We have 12 crystals of space group Cm and want the one whose Debye temperature is 549.42 K, give or take 10.00 K. Using SevenNet-l3i5 in SevenNet, we compute the Debye temperature candidate by candidate.

Earlier calculations give us the mean nearest-neighbour distance of every candidate, listed below.

| candidate | mean nearest-neighbour distance (Å) |
|---|---|
| ZrHfN2 | 2.247 |
| La4B2N3O2 | 1.945 |
| ZrTi2NbSi8 | 2.524 |
| Na4SiGeS6 | 2.378 |
| MgZn4CdO6 | 2.012 |
| Al5CuIr | 2.585 |
| CoNiCu2 | 2.475 |
| Sc4AlGa3In2N10 | 2.192 |
| AlGa2InSb4 | 2.708 |
| Hf2MnAs2 | 2.551 |
| CrMoN2 | 2.061 |
| AlGa4SbAs2P2 | 2.439 |

For crystals of space group Cm, earlier results suggest a simple rule: a larger mean nearest-neighbour distance mostly means a lower Debye temperature. We follow it here. Our first calculation, for CrMoN2, gives 658.85 K. Too high, so we move to a larger mean nearest-neighbour distance and try ZrHfN2 (2.247 Å), which gives 500.81 K. By a linear estimate, the target should sit at a mean nearest-neighbour distance near 2.190 Å. So we try Sc4AlGa3In2N10, whose mean nearest-neighbour distance of 2.192 Å is closest, and obtain 553.44 K. Close enough to 549.42 K. This crystal is the one we were after.